The aim is to find the number of layers that brings the band gap of GaSe (P6_3/mmc) to 2.231 eV, with a tolerance of 0.050 eV. Runs were done with HSE06@PBE in GPAW. All structures were relaxed with PBE+D3(BJ) before these calculations were carried out. Apart from 1, 2, 3 and 4 layers, no settings are accessible to the runs.

The initial run was done at 3 layers and yields 1.990 eV. Too low a value is obtained. To find the direction, a further run was made at 4 layers, with a result of 1.859 eV.

The direction was wrong. At 2 layers, on the other side, 2.249 eV is obtained. That lies within the tolerance, and no further runs were needed.